We seek the share of Al replaced by In at which the Debye temperature of YAl3 (Cu3Au type) reaches 494.08 K within 10.00 K, using calculations with PET-MAD-S 1.6 in UPET. The accessible settings are limited to 0, 16.7, 66.7, 83.3 and 100 %.

Starting at 66.7 %, the result is 286.49 K. The value is too low. Since a single run gives no direction, a second run follows at 16.7 %, giving 419.27 K. The result moved toward the target without reaching it, so we continue to 0 %, which gives 491.58 K. The result matches the target of 494.08 K within tolerance, and no further runs are needed.